### Searching among point defects in crystals that contain rhenium for a target defect formation energy

Which of 8 point defects in crystals that contain rhenium has a defect formation energy of 3.4 eV, within 0.1 eV? To answer this, the defect formation energy was calculated one candidate at a time using PET-MAD-S 1.6 in UPET 0.3.1. The table below gives the outward shift of the neighbours for each candidate, taken from earlier calculations.

```
candidate   crystal structure                                                                                                         defect  mean outward shift of neighbours (Å)
ReMoTe2S2                Imm2                                                           Te vacancy (next to 2 Mo and 1 Re), cell of 23 atoms                                 0.079
ZrRe2                P6_3/mmc                                                                                   Zr vacancy, cell of 35 atoms                                -0.033
Na2Re2AsP                P4mm  Re-on-Na antisite (next to 4 As, 4 Na, 1 P and 4 Re), +3% biaxial strain in the (001) plane, cell of 24 atoms                                -0.036
TiReGe                  P-62m                                                                     Ge vacancy (6-fold site), cell of 26 atoms                                -0.130
AlRe2B2                  Cmmm                                                                                    B vacancy, cell of 24 atoms                                -0.121
Ti4NbIr2Re               R-3m                                                                    Ti vacancy (14-fold site), cell of 31 atoms                                -0.189
Ti5Re24                 I-43m                                                          Ti vacancy (next to 15 Re and 1 Ti), cell of 28 atoms                                -0.027
PtRuRe2Si2             Pmn2_1                                                     Si vacancy (next to 3 Pt, 5 Re and 1 Ru), cell of 23 atoms                                -0.072
```

Earlier results for point defects in crystals that contain rhenium show that those with a larger outward shift of the neighbours mostly also have a higher defect formation energy, and this trend was used to guide the choice of candidates.

1. The search begins with the Zr vacancy in ZrRe2, for which the calculation gives 3.8 eV.
2. The value is above the target, so the search moves to a candidate with a smaller outward shift of the neighbours. This is the Si vacancy in PtRuRe2Si2, whose outward shift of the neighbours is -0.072 Å, and it gives 2.9 eV.
3. A linear estimate from the last two results places the target near an outward shift of the neighbours of -0.050 Å. Among the candidates left, the Re-on-Na antisite in Na2Re2AsP is closest at -0.036 Å, and its result is 3.2 eV.

After three runs, the search ends without a match. Judging from the results so far and the rule that guided the search, the crystal we are looking for should have an outward shift of the neighbours between -0.036 Å and -0.033 Å, yet none of the candidates still untried falls in that range. The closest result came from the Re-on-Na antisite in Na2Re2AsP, with 3.2 eV.